**Worked example: a target effective electron mass among crystals that contain tin**

Which of these 10 crystals that contain tin reaches an effective electron mass of 0.96 mₑ, within 0.03 mₑ? Candidates are calculated singly with vdW-DF-C09 in SIESTA 5.4.2.

From earlier calculations, the candidates have the following values of band gap.

```
candidate,band gap (eV)
Li2ZnSnS4 (I-42m),1.7
SrTiSnPbO6 (P4/mmm),1.8
SnBr2 (Pnma),2.2
ZrGe2SnO8 (C222),1.6
Sr4Ca4Ge3Sn (Pm),0.4
SnPbO2 (Cmc2_1),1.3
SiGe3Sn2N8 (Pm),1.0
MgSn7O8 (R3m),0.8
GeSnO4 (I-4m2),0.6
Si2Ge3SnN8 (Pm),2.0
```

Earlier results for crystals that contain tin show that a larger band gap mostly goes with a larger effective electron mass. This guides the choice.

Calculating ZrGe2SnO8 first yields an effective electron mass of 0.36 mₑ. Too low, so the next pick has a larger band gap: SnBr2, 2.2 eV, giving 0.98 mₑ. This is the crystal sought, found after two runs.